The mean nearest-neighbour distance of Si4Ge (R3m) depends on the strain along [11-20] under uniaxial stress, and the task is to find the setting at which it equals 2.3622 Å within 0.0004 Å. All calculations use Tersoff in LAMMPS. The calculations are possible at the settings -1.5, 0, +1.5 and +3 % and at no others.

As a starting point, a run at 0 % yields 2.3607 Å.

So far the value is too low. Since stretching a crystal usually moves its atoms apart, the next setting should lie on the side that corrects this, and +3 % was chosen. It gave 2.3639 Å.

A straight line through the last two results reaches the target at about +1.4 %. The nearest available setting is +1.5 %, which gives 2.3623 Å.

This result lies close enough to the target, so no further runs are needed.